Which of 8 crystals of space group P-6m2 has a density of states near the Fermi level of 0.367 states/eV per atom, within 0.020 states/eV per atom? To find out, the density of states near the Fermi level is calculated for one candidate at a time with optB88-vdW in CP2K 2026.2. Before these calculations, the crystal structures had been relaxed with a different method, namely PBE+D3(BJ). We already have the mean atomic mass for all candidates, and it is listed below.

```
candidate  mean atomic mass (u)
NbTeS                        84
NbMoN2Cl2                    48
NbWSe2S2                     83
ZnSiN2                       30
ZnSnN2                       53
PtWS4                        85
ZnGeN2                       42
TaMoS4                       68
```

In earlier results for crystals of space group P-6m2, a higher mean atomic mass has mostly been accompanied by a higher density of states near the Fermi level. We use this trend to decide which of the candidates to examine.

Our first calculation is for NbTeS, and it returns a density of states near the Fermi level of 1.158 states/eV per atom. Since the value lies above the target, we turn to a crystal with a lower mean atomic mass, namely ZnSiN2 with 30 u, and obtain 0.270 states/eV per atom. Drawing a straight line through the two latest results, we expect the target near a mean atomic mass of 36 u. The closest remaining candidate is ZnGeN2 (42 u), which yields 0.378 states/eV per atom. This crystal is therefore the one the search was looking for.